### Searching crystals that contain vanadium for a wanted formation energy

Using VASP 6.6.1 with PBEsol, candidates from 14 crystals that contain vanadium are calculated one by one until the formation energy matches -0.56 eV/atom within 0.09 eV/atom.

For each candidate, the mean nearest-neighbour distance was obtained in earlier calculations. The values are collected here.

| candidate | structure | mean nearest-neighbour distance (Å) |
|---|---|---|
| V3Pd2 | I4/mmm | 2.55 |
| VAlHN2 | P-6m2 | 1.82 |
| Nb3VWC5 | R3m | 2.17 |
| TaVBe2P2 | P-6m2 | 2.23 |
| TiTaV2C4 | C2/m | 2.09 |
| Ti2VCN2 | Imm2 | 2.07 |
| Ta2V2CN | P3m1 | 2.07 |
| TaNbV2O10 | P4 | 1.74 |
| V3InN4 | Pm-3m | 2.14 |
| Sc2V2NiCu | P4/mmm | 2.65 |
| V5Si | Cmmm | 2.52 |
| V2AlGaO6 | R3 | 1.91 |
| TaVGe2 | Pmm2 | 2.62 |
| VWO4 | Pnc2 | 1.96 |

Earlier results for crystals that contain vanadium show that those with a larger mean nearest-neighbour distance mostly have a higher formation energy, and this guides the choice. The first candidate is TiTaV2C4, with a formation energy of -0.67 eV/atom. Too low. A larger mean nearest-neighbour distance is needed, so V3InN4 (2.14 Å) is next, giving -0.51 eV/atom. That is within the tolerance, so this crystal is the answer, found after two runs.